At which biaxial strain in the (001) plane does the Fermi velocity of NaSb (P4/mmm) reach 11.85 ×10⁵ m/s, within 0.05 ×10⁵ m/s? Calculations with PBEsol in Quantum ESPRESSO 7.5 answer this. We can compute the crystal only at -1, 0, +1 and +2 %.

We start at +2 % and obtain 11.36 ×10⁵ m/s. No setting lies past the first one, and that first run gives a value that is too low. The search therefore turns to the remaining side and tries 0 %, which produces 11.75 ×10⁵ m/s. Still short of the target, we push on to -1 %, which returns 12.00 ×10⁵ m/s. Between -1 % and 0 %, which are adjacent settings, the result passes through 11.85 ×10⁵ m/s somewhere, but neither setting lands close enough. 0 % gets nearest, at 11.75 ×10⁵ m/s. A straight-line estimate places the crossing at about -0.4 %.